**Finding the strain along [0001] under uniaxial stress that gives CuSn (NiAs type) a chosen mean nearest-neighbour distance**

At which strain along [0001] under uniaxial stress does the mean nearest-neighbour distance of CuSn (NiAs type) reach 2.571 Å, within 0.001 Å? Calculations with LDA in SIESTA answer this. We are restricted to the settings -0.5, 0, +0.5 and +1 %, since these are the only ones for which calculations can be run.

Starting at 0 %, we find 2.565 Å. It helps here to recall that stretching a crystal usually moves its atoms apart. The value obtained so far is too low, so the next run uses +1 %, on the side this indicates, and yields 2.577 Å. Drawing a straight line through the last two results, we expect the target at about +0.50 %. The closest setting we can use is +0.5 %. It gives 2.571 Å. The target of 2.571 Å is thus met within the tolerance, and the search ends.